# Elastic constant C12 of Na (bcc) as a function of pressure

At which pressure does Na (bcc) reach an elastic constant C12 of 21.81 GPa, within 1.00 GPa? This is determined by calculations with PBEsol in VASP. The permitted settings are 0, 2, 4, 6 and 8 GPa. No other values can be requested.

Run 1: 0 GPa, result 7.98 GPa.

Result of the first run, at an extreme setting: too low. Settings on one side are therefore excluded, and 4 GPa is run next. It gives 21.17 GPa.

The result matches 21.81 GPa within the tolerance. The search ends after two runs.